This section searches 8 crystals of space group Cm that contain carbon for one with a minimum direct gap of 1.617 eV, within 0.080 eV, calculating one candidate at a time with PBE in GPAW. Geometries come from an earlier relaxation with PBEsol. The mean atomic mass, already known, is listed for each candidate below.

```
candidate  mean atomic mass (u)
HfSiC2                       58
NaLuC4                       41
Si3GeC4                      26
Si3PbC4                      42
KLaC2O6                      30
TiSiC2                       25
Si3Ge3SnC                    54
Si3SnC4                      31
```

Among crystals of space group Cm that contain carbon, a higher mean atomic mass has mostly gone with a smaller minimum direct gap in earlier results, and the search uses this as a guide. The first candidate is Si3Ge3SnC, with a minimum direct gap of 0.291 eV. Since the result is too low, the next candidate has a lower mean atomic mass. NaLuC4, with 41 u, gives 2.956 eV. Too high. Moving to a higher mean atomic mass, the next choice is Si3PbC4 (42 u), which yields 1.628 eV. Since the result falls within the tolerance of the target, this crystal is the answer and the search ends.